Find the pressure for which the mean nearest-neighbour distance of TaMoTe2S2 (P3m1) equals 2.5522 Å, within 0.0007 Å. The calculations use rev-vdW-DF2 and run in CP2K. Calculations are available only at 0, 1, 2 and 3 GPa.

First, a run at 0 GPa. This gives 2.5666 Å. We have a value that is too high. It is known that pressure usually brings the atoms closer together. This points to 1 GPa as the next setting. That run gives 2.5615 Å. A linear estimate from the last two runs gives about 2.8 GPa. The nearest available setting is 3 GPa. There we get 2.5520 Å. The target of 2.5522 Å is reached within the tolerance. The search ends after three runs.